## A search by formation energy among crystals of space group I4/mmm

The task: among 13 crystals of space group I4/mmm, find a crystal with a formation energy of -0.3679 eV/atom, within 0.0700 eV/atom. SevenNet 0.13.0 with SevenNet-l3i5 calculates one candidate after another.

Each candidate comes with a known mean atomic mass, as listed below:

```
candidate    mean atomic mass (u)
Ta3NbRu4                      130
LiTlPd2                       106
Pt2BC2                         85
Ag2Sb2TeSe3                   103
HfH2                           60
ZrGa3                          75
CrSi2                          36
In4Au                         131
Hf3C2N                         96
Mg3Cd2O5                       38
LaCo2As2                       81
YAg2P2                         73
Ba2PbO4                        78
```

To choose among the candidates, the search uses what earlier results show for crystals of space group I4/mmm, namely that a higher mean atomic mass mostly comes with a higher formation energy.

The first candidate, Pt2BC2, gives 0.9494 eV/atom. The result lies above the target. We therefore turn to CrSi2, whose mean atomic mass of 36 u is lower, and obtain -0.4136 eV/atom. The crystal thus fulfils the condition, and the search ends after two runs.